At what share of Se replaced by S does the density of CdHgTeSe (R3m) reach 6.839 g/cm³, within 0.010 g/cm³? Calculations with PBEsol in the unnamed plane-wave code were used to find out. Bear in mind that we can only look at 0, 33.3, 66.7 and 100 %, since those are the settings for which runs can be done here.

A first calculation at 0 % yields 6.870 g/cm³. The first run sat at one end of the available settings and its value came out too high. That leaves only the settings on one side, so the next run uses 66.7 %, which gives 6.726 g/cm³.

Because the target lies between what 0 % and 66.7 % gave, we chose 33.3 %, which sits between the two, and got 6.801 g/cm³. Here the available settings are simply too coarse. The target of 6.839 g/cm³ falls between neighbouring settings 0 % and 33.3 %, and neither result is within the tolerance. Interpolating in a straight line gives about 15 %. The closest actual result is 6.870 g/cm³, for 0 %.